**Finding the strain along [010] under uniaxial stress at which TiWSi2 (Pmc2_1) reaches a target uniaxial stress**

The question addressed is which strain along [010] under uniaxial stress gives TiWSi2 (Pmc2_1) a uniaxial stress of −2.612 GPa to within 0.600 GPa. The answer comes from a series of PBEsol calculations in VASP. The available settings are -1.5, -0.75, +0.75 and +1.5 %, and runs at any other setting are not possible.

The initial run is made at +0.75 % and returns 2.714 GPa. It is known that more stretching needs more tensile stress. With the value so far too high, the workflow continues on the side this indicates and calculates −0.75 %, which yields −2.857 GPa. Since the result falls inside the tolerance, the search is complete after two runs. The runs, when interpolated, put the setting for exactly −2.612 GPa at roughly −0.684 %.